The target is a formation energy of 0.04 eV/atom, within 0.01 eV/atom. The candidates are 8 crystals of the WC type that contain copper. One candidate at a time is calculated with PBE in SIESTA. Each candidate has a volume per atom from earlier calculations. These values are collected in the table.

| candidate | volume per atom (Å³) |
|---|---|
| HfCu | 17.61 |
| CoCu | 11.42 |
| NiCu | 11.25 |
| NbCu | 15.50 |
| CuIr | 13.57 |
| CuRh | 13.33 |
| TaCu | 15.59 |
| TiCu | 14.47 |

The choice of candidate follows a rule for crystals of the WC type that contain copper. In earlier results, a larger volume per atom mostly came with a higher formation energy. The first candidate is CoCu. Its formation energy comes out as 0.16 eV/atom. This is above the target. The next candidate should have a smaller volume per atom. The choice is NiCu (11.25 Å³), which gives 0.04 eV/atom. The crystal matches the target within the tolerance. No further candidates are needed.